This section searches 12 crystals of space group C2/m for a Fermi velocity of 11.7 ×10⁵ m/s, within 0.3 ×10⁵ m/s. Calculations are done individually with VASP 6.6.1, using PBE. Values of mean nearest-neighbour distance for each candidate, from earlier calculations, are listed below.

```
candidate  mean nearest-neighbour distance (Å)
NaCoO2                                   2.003
Se                                       2.678
Al3Ag                                    2.853
AuSbS2                                   2.630
FeCo3                                    2.478
AlCu2Pt                                  2.587
Co2IrRu                                  2.582
CoNi2Pd                                  2.514
Al3Ir                                    2.622
GaInSb2                                  2.949
CoPt                                     2.593
InAg                                     2.907
```

Earlier results show that Fermi velocities of crystals of space group C2/m mostly rise with their mean nearest-neighbour distances. The choice of candidates follows this.

First run: NaCoO2, with a Fermi velocity of 1.0 ×10⁵ m/s. Too low. Moving to a larger mean nearest-neighbour distance, the next run is AuSbS2 (mean nearest-neighbour distance 2.630 Å), with a result of 7.9 ×10⁵ m/s. Since the value is below the target, InAg is chosen next for its larger mean nearest-neighbour distance of 2.907 Å. It yields 11.7 ×10⁵ m/s. The result matches the target, which identifies this crystal as the one sought and ends the search.